**Search over strain along [100] under uniaxial stress for a target density of CaCdS2O8 (Amm2)**

Which strain along [100] under uniaxial stress gives CaCdS2O8 (Amm2) a density of 3.851 g/cm³, to within 0.004 g/cm³? This is determined by calculations with PBEsol in VASP. Only the settings -1.2, 0, +1.2 and +2.4 % are available for runs.

At +1.2 %, the result is 3.824 g/cm³.
The result so far is too low, and stretching a crystal usually lowers its density. This points to -1.2 %. Result: 3.877 g/cm³.
A straight line through the last two runs reaches the target at about 0.0 %. The nearest available setting is 0 %, which gives 3.851 g/cm³.
This matches the target within tolerance. Three runs in total.

All runs from the text above, in order of execution, are collected in the table below.

```
strain (%)	density (g/cm³)
1.2	3.824
-1.2	3.877
0	3.851
```